Calculations with Stillinger-Weber in LAMMPS were used to find the strain along [100] under uniaxial stress at which the volume per atom of Zn2Hg2TeSe3 (Pm) is 26.29 Å³, within 0.03 Å³. Only -2.4, -1.2, 0, +1.2 and +2.4 % can be run, and nothing in between.

First run, at +1.2 %: 26.69 Å³.

The value so far is too high. Since stretching a crystal usually gives it more volume, the next setting to try is 0 %, which gives 26.56 Å³.

A straight-line estimate through the last two runs gives about -2.5 %. Running the nearest setting, -2.4 %, yields 26.28 Å³.

That is within the tolerance of the target, so the search stops here after three runs.